### Searching crystals that contain tellurium for a target band gap

The goal is to find, among 11 crystals that contain tellurium, one with a band gap of 0.92 eV ± 0.07 eV. Each candidate is calculated with r2SCAN in VASP 6.6.1. The crystal structures were relaxed beforehand with LDA.

The mean atomic mass is available for each candidate beforehand:

| candidate | structure | mean atomic mass (u) |
|---|---|---|
| HgPbTeSe | P3m1 | 153.59 |
| Ge2SnTe2Se | P3m1 | 99.69 |
| Zn4CdTe3Se2 | Cm | 91.47 |
| Nb2Te | P-3m1 | 104.47 |
| Cd3HgTe3S | Imm2 | 119.08 |
| Zr3HfTe2S2O4 | P1 | 69.62 |
| SmTe | rock salt | 138.98 |
| Cs4WTeO6 | P3 | 78.26 |
| Cd6TeSe2S3 | Cm | 88.02 |
| WTeO6 | P4mm | 50.93 |
| Cd4TeO7 | F-43m | 57.44 |

The choice of candidate follows a trend seen in earlier results for crystals that contain tellurium: a higher mean atomic mass mostly comes with a smaller band gap.

The search begins with Cs4WTeO6, whose band gap is 2.66 eV. Too high. The next candidate, SmTe, has a higher mean atomic mass of 138.98 u and gives 0.00 eV. From a linear estimate, the target lies at a mean atomic mass of about 117.98 u. Among the candidates left, Cd3HgTe3S is closest with 119.08 u, giving 0.66 eV. The last two results, on a straight line, reach the target at a mean atomic mass of about 111.24 u. We take Nb2Te (104.47 u), the nearest remaining, and get 0.00 eV. For Nb2Te, the result moved the wrong way. The mean atomic mass is evidently not the only factor. Since the value is too low, we choose Cd6TeSe2S3, whose mean atomic mass is lower at 88.02 u. The result is 0.90 eV. This crystal matches the target of 0.92 eV, and the search ends after five runs.